For Ge2Sn (P3m1), the biaxial strain in the (0001) plane is varied until the mean nearest-neighbour distance is within 0.0010 Å of 2.5911 Å. The runs use PBE in VASP. No runs can be made at settings other than -2.25, -1.5, -0.75 and 0 %.

The search begins at 0 %, which gives 2.5983 Å. The next run uses -0.75 % and gives 2.5910 Å. It was chosen because the value so far is too high and stretching a crystal usually moves its atoms apart. This run is within the tolerance. No further settings are tried. Exactly 2.5911 Å would correspond to about -0.740 %, by interpolation between runs.